Target: a Fermi velocity of 4.42 ×10⁵ m/s for NbN (NiAs type), within 0.01 ×10⁵ m/s, to be reached by adjusting the biaxial strain in the (0001) plane. Runs use PBE in Quantum ESPRESSO. Runs are possible only at -0.8, 0, +0.8 and +1.6 %.

First run at 0 % gives 4.50 ×10⁵ m/s. That is too high, and one run does not show which way to go, so a second run is made at +0.8 %. It gives 4.58 ×10⁵ m/s. Following a straight line through the last two runs, about -0.80 % should hit the target. At -0.8 %, the nearest setting available, the result is 4.42 ×10⁵ m/s. Close enough to 4.42 ×10⁵ m/s, and the search stops here.